Step by step: choosing the pressure for a wanted shortest interatomic distance in LiFeP (P4/nmm)

In this example, the question is at which pressure the shortest interatomic distance of LiFeP (P4/nmm) reaches 2.162 Å, within 0.002 Å. To answer it, we run calculations with PBEsol in the unnamed code. You cannot pick any value you like here. Runs are possible at -2, -1, 0, 0.3, 0.7, 1.5, 3, 5, 7.5 and 10 GPa, and at no other settings.

Our first try is at 0 GPa, and it gives 2.186 Å. So far the value is too high. Since pressure usually brings the atoms closer together, the next setting should lie on the side this points to, so we try 5 GPa. It gives 2.173 Å. From the last two runs, a linear estimate puts the target at roughly 9.23 GPa. We take 10 GPa, the nearest available setting, and obtain 2.162 Å. Here the result matches the target of 2.162 Å within the tolerance, and the search ends.